Locating a target value of density of states near the Fermi level among crystals of space group I4/m

We sought, among 11 crystals of space group I4/m, a crystal with a density of states near the Fermi level of 1.14 states/eV per atom, within 0.03 states/eV per atom. The density of states near the Fermi level was calculated for one candidate at a time with PBEsol in VASP 6.6.1.

Each candidate's mean nearest-neighbour distance is already known from earlier calculations, and the values are tabulated as follows.

```
candidate  mean nearest-neighbour distance (Å)
Pt4Mo                                   2.7298
Ni4Mo                                   2.5007
Sr2NbRuO6                               2.1107
Ca2TiTaO6                               2.0683
Sr2NbSnO6                               2.1283
Ca2RuSnO6                               2.0723
Pd4Mo                                   2.7014
Au4Mo                                   2.8170
Ta4N5                                   2.1002
Sr2HfNbO6                               2.1440
Sr2RuSnO6                               2.1077
```

Earlier results for crystals of space group I4/m show that those with a larger mean nearest-neighbour distance mostly have a higher density of states near the Fermi level, and this trend was used to guide the choice of candidates.

We began with Sr2HfNbO6, obtaining a density of states near the Fermi level of 0.24 states/eV per atom. The value lies below the target. The next candidate, Au4Mo, has a larger mean nearest-neighbour distance of 2.8170 Å and yields 1.12 states/eV per atom. This is the crystal sought, identified after two runs.